The task is to find, among 8 crystals that contain arsenic, one with a minimum direct gap of 0.86 eV within 0.05 eV. Candidates are calculated one after another using HSE03 in VASP 6.6.1. Before these calculations, all structures were relaxed using PBE. The following table gives the known mean atomic mass for each candidate.

| candidate | mean atomic mass (u) |
|---|---|
| In5As2P3 (I-4m2) | 82 |
| Al3As2P (P3m1) | 44 |
| AlBAs2 (P3m1) | 47 |
| AlIn3As4 (P3m1) | 84 |
| In3AsP2 (I-4m2) | 80 |
| NaMgAs (P4/nmm) | 41 |
| GaAl3As4 (R3m) | 56 |
| In2AsP (R3m) | 84 |

Among crystals that contain arsenic, a higher mean atomic mass has mostly gone with a smaller minimum direct gap in earlier results. This helps us decide which candidate to try.

First, Al3As2P is calculated, giving a minimum direct gap of 2.65 eV. The value lies above the target, and the next choice is therefore AlIn3As4, with a higher mean atomic mass of 84 u. Its result is 0.46 eV. The last two results, joined by a straight line, point to a mean atomic mass near 77 u. We therefore try In3AsP2 (80 u), the nearest remaining candidate, and obtain 0.71 eV. The value lies below the target, and the next choice is therefore GaAl3As4, with a lower mean atomic mass of 56 u. Its result is 1.74 eV. Over four runs, no crystal matched. Taking the results and the search rule together, the mean atomic mass of the crystal sought ought to lie between 56 u and 80 u. No candidate left untried has a value in that range, so the search ends here. The best result was 0.71 eV, for In3AsP2.